**Picking from crystals of space group I4/mmm a crystal with the right Young's modulus**

To find a crystal with a Young's modulus of 402 GPa (within 8 GPa) among 8 crystals of space group I4/mmm, I ran PET-OMat-S calculations in UPET, one candidate after another. Here are the mean nearest-neighbour distances of the candidates, as known from previous calculations:

\begin{tabular}{lr}
\hline
candidate & mean nearest-neighbour distance (Å) \\
\hline
AlPb2 & 3.12 \\
AgW4 & 2.73 \\
Hf2TiC3 & 2.22 \\
Zr2TaN3 & 2.24 \\
V2W & 2.64 \\
Cd2Pt10AsP & 2.57 \\
Mn4Pt5 & 2.73 \\
Cu4Ag3 & 2.61 \\
\hline
\end{tabular}

Earlier results for crystals of space group I4/mmm show that those with a larger mean nearest-neighbour distance mostly have a lower Young's modulus, and I used that to guide the choice.

Zr2TaN3 was calculated first and gave a Young's modulus of 287 GPa. Being below the target, this pointed towards a smaller mean nearest-neighbour distance, so I took Hf2TiC3 next, with a mean nearest-neighbour distance of 2.22 Å, and got 400 GPa. So this is the crystal in question, and the search ended after two runs.